## Which biaxial strain in the (001) plane gives Ca2Ti2MnO8 (C2/m) the wanted density

At what biaxial strain in the (001) plane does the density of Ca2Ti2MnO8 (C2/m) reach 3.74 g/cm³, within 0.01 g/cm³? Calculations with PET-OMat-S in UPET answer this. No setting other than -1, 0, +1 and +2 % is open for a run.

At 0 %, the first result is 3.70 g/cm³.

A value that is too low calls for a change of setting. It is known that stretching a crystal usually lowers its density. This points to -1 %. With -1 %, the value is 3.74 g/cm³. That is within the allowed distance from 3.74 g/cm³. The search is complete.